Our target is a lattice parameter a of 5.2379 Å for SiPbS4 (I-4), with a tolerance of 0.0300 Å. The setting we vary is the pressure, and each run uses PBEsol in VASP 6.6.1. In this workflow the setting can take the values 0, 1.5, 3 and 6 GPa and nothing in between.

A first run at 0 GPa yields 5.6899 Å.

The current value is too high. Since pressure usually shortens the lattice parameters, the next setting has to lie on the side that corrects this, which is 3 GPa. It gives 5.2308 Å.

With that, the target is reached within the tolerance and the workflow stops.